## Which pressure gives Ru3Mo2 (P-3m1) the wanted mean nearest-neighbour distance

I looked for the pressure at which the mean nearest-neighbour distance of Ru3Mo2 (P-3m1) comes to 2.651 Å, within 0.001 Å, using PBEsol in VASP 6.6.1. Settings other than 0, 2.5, 5 and 10 GPa cannot be run.

I started at 5 GPa, which gives 2.645 Å. The value so far is too low. Since pressure usually brings the atoms closer together, the next run was 0 GPa, which gave 2.658 Å.

A straight line through the last two runs reaches the target at about 2.7 GPa. The nearest available setting is 2.5 GPa, which gives 2.651 Å. That is within the tolerance of the target, so the search ends here.